This entry records a search for the pressure that brings the volume per atom of Mg2Si (antifluorite) to 20.4 Å³, with a tolerance of 0.1 Å³. Each run uses r2SCAN+D3(BJ) in GPAW 26.7.0. Results can only be obtained for 0, 1.5, 3, 4.5 and 6 GPa.

The initial calculation, at 0 GPa, returns 20.9 Å³.

At this stage the result is too high. It is known that pressure lowers the volume per atom, so the search moved to 3 GPa, which gave 19.9 Å³.

On a linear estimate from the two latest runs, the target lies near 1.5 GPa. The nearest setting is 1.5 GPa, giving 20.4 Å³.

The result is within the tolerance, and no further runs are needed.